### A worked example: screening crystals of space group P2_1/m that contain oxygen by volume per atom

We have 10 crystals of space group P2_1/m that contain oxygen, and we want to find one with a volume per atom of 10.60 Å³, within 0.20 Å³. The volume per atom is calculated with PBEsol in GPAW, one candidate at a time. To guide the search, we can use the mean atomic mass, which is known for all candidates. Here it is:

```
candidate  mean atomic mass (u)
CrCdO2                     49.1
SrTeO3                     52.6
MgSn3O4                    55.6
PbTeO3                     76.6
BaTeO3                     62.6
TaVO5                      44.6
PbSO3                      57.5
LaLuO3                     72.4
CaTeO3                     43.1
ZrTiO4                     33.8
```

Let us use what is already known about crystals of space group P2_1/m that contain oxygen. For these crystals, earlier results show that a higher mean atomic mass mostly comes with a larger volume per atom, and this helps us decide which candidate to try.

1. The first candidate is LaLuO3. Its volume per atom comes out as 14.21 Å³.
2. The result is above the target. Moving to a lower mean atomic mass leads to CrCdO2, whose mean atomic mass is 49.1 u. The calculation gives 14.09 Å³.
3. Since the value exceeds the target, the next candidate should have a lower mean atomic mass. The calculation for CaTeO3, whose mean atomic mass is 43.1 u, gives 15.16 Å³.
4. Here the rule of thumb fails: CaTeO3 takes us away from the target. The mean atomic mass is a useful guide, but not the only thing that counts. We go on to the next step. To bring the value down, a crystal with a lower mean atomic mass is needed. ZrTiO4, with a mean atomic mass of 33.8 u, gives 10.66 Å³.

This lies close enough to 10.60 Å³, so the search ends with this crystal after four runs.